### Which of the crystals that contain lead has the desired mean nearest-neighbour distance

This section searches 14 crystals that contain lead for one with a mean nearest-neighbour distance of 2.22 Å, to within 0.04 Å. Candidates are calculated one at a time with PBEsol in SIESTA.

The table below lists the candidates together with their mean atomic mass, which is already known.

\begin{tabular}{lrr}
\hline
candidate & structure & mean atomic mass (u) \\
\hline
BaSrPb2S6 & I-42m & 83.17 \\
Cs2CdPbCl6 & P4/mmm & 79.81 \\
LiPbBi & half-Heusler & 141.04 \\
Pb5P & R32 & 177.83 \\
MgCdPb2O4 & P4mm & 76.89 \\
Cd2SnPb5Te6Se2 & Fmmm & 143.94 \\
HgPb2TeSe2 & Immm & 150.09 \\
BaTa2PbO6 & P4/mmm & 80.24 \\
HfPbO3 & P4mm & 86.74 \\
ScNbPb2O6 & P4/mmm & 64.83 \\
Sn3Pb & I-42d & 140.83 \\
ZrSnPb2Se6 & Cm & 109.82 \\
BaPbC2S2N2Cl2 & Pm & 53.16 \\
Cd2SnPb2S5 & R3m & 91.82 \\
\hline
\end{tabular}

For crystals that contain lead, it is known from earlier results that the mean atomic mass and the mean nearest-neighbour distance mostly rise together: those with a higher mean atomic mass tend to have a larger mean nearest-neighbour distance. This served as a guide in choosing.

The first candidate is BaSrPb2S6, and its mean nearest-neighbour distance comes out as 2.62 Å.

As this is above the target, the next candidate is BaPbC2S2N2Cl2, whose mean atomic mass of 53.16 u is lower. Its calculation yields 1.98 Å.

By a linear estimate from the last two runs, the target lies at a mean atomic mass of about 64.41 u. The calculation for the nearest remaining candidate, ScNbPb2O6 with 64.83 u, gives 2.14 Å.

A straight line through the last two results puts the target at a mean atomic mass of about 70.66 u. Of the remaining candidates, MgCdPb2O4 comes nearest, with 76.89 u, and it gives 2.20 Å.

This value meets the target within the tolerance, so this crystal is the one being looked for.